At which share of Al replaced by Sc does the mean nearest-neighbour distance of AlN (zinc blende) reach 2.000 Å, within 0.010 Å? Calculations with optB86b-vdW in VASP answer this. Runs are possible only at 0, 25, 50, 75 and 100 %.

First run: 0 %, giving 1.901 Å. A first run at the outermost setting fell short, giving a value that was too low. Settings on the opposite side are all that remain. At 50 %, the result is 1.974 Å.

By a linear estimate, the target lies at about 68 %. Running at the nearest setting, 75 %, yields 2.004 Å. The target of 2.000 Å is met within the tolerance, and the search is complete after three runs.

Run log, in chronological order:

```
share replaced (%)  mean nearest-neighbour distance (Å)
0                                                 1.901
50                                                1.974
75                                                2.004
```